Finding the strain along [010] under uniaxial stress that gives Ga3P2N (Cc) a wanted mean nearest-neighbour distance

The aim is to find the strain along [010] under uniaxial stress at which Ga3P2N (Cc) has a mean nearest-neighbour distance of 2.1190 Å, to within 0.0006 Å. Runs are made with PBE in Quantum ESPRESSO. The calculations are limited to -2.4, -1.6, -0.8 and 0 %, and no other settings are possible.

At 0 % the result is 2.1233 Å. The value so far is too high. Since stretching a crystal usually moves its atoms apart, the next setting should lie on the side that corrects this, so the next run uses -0.8 %. It gives 2.1201 Å. Not far enough yet. The next setting, -1.6 %, lies further in the same direction and gives 2.1171 Å. The best that the available settings offer is -0.8 %, with 2.1201 Å, and that is still outside the tolerance. The target 2.1190 Å lies between the results for the neighbouring settings -1.6 % and -0.8 %. A straight line through those two results crosses the target at about -1.09 %.